## Finding a target shear modulus among crystals that contain zinc

Candidates come from a set of 8 crystals that contain zinc, and PBEsol calculations in VASP give the shear modulus of each in turn until one reaches 20.53 GPa, within 2.00 GPa. Earlier calculations give the formation energy of each candidate, as listed below.

| candidate | structure | formation energy (eV/atom) |
|---|---|---|
| Zn4TeSeS2 | P-42m | −0.630 |
| MgZnSn2O6 | R3 | −1.910 |
| ZnO | rock salt | −1.379 |
| ZnAl2Te4 | I-4 | −0.404 |
| RbK3ZnP2 | R3m | −0.369 |
| Zn3CdSeS3 | R3m | −0.714 |
| Mg4ZnO5 | C2/m | −2.540 |
| MgZnAg2 | Heusler | −0.169 |

For crystals that contain zinc, earlier results indicate that the formation energy and the shear modulus mostly move in opposite directions. The search therefore picks candidates by their formation energy.

We start with ZnO, which gives 69.26 GPa. This is too high, so the next candidate has a higher formation energy: RbK3ZnP2, at −0.369 eV/atom. It gives 8.10 GPa. The last two results suggest, by a linear estimate, a formation energy of about −0.574 eV/atom, so the next candidate is Zn4TeSeS2 (−0.630 eV/atom). Its result is 29.13 GPa. A straight line through the last two results puts the target at a formation energy of about −0.523 eV/atom. Of the remaining candidates, ZnAl2Te4 comes nearest (−0.404 eV/atom) and gives 20.92 GPa. That identifies the crystal in question, which ends the search after four runs.